# Finding the pressure that gives ZnCu (CsCl type) the wanted lattice parameter a

For ZnCu (CsCl type), the lattice parameter a should come to 2.859 Å, within 0.003 Å, and the task is to find the pressure that does this. Calculations are made with PET-OMAD-S in UPET 0.3.1. The setup allows runs at 0, 2.5, 5, 7.5 and 10 GPa, with no settings in between or beyond these.

Starting at 10 GPa, the calculation gives 2.844 Å.

The value so far is too low. Since pressure usually shortens the lattice parameters, the next run moves to 7.5 GPa, which gives 2.858 Å.

That is close enough to the target of 2.859 Å, and the search stops after two runs.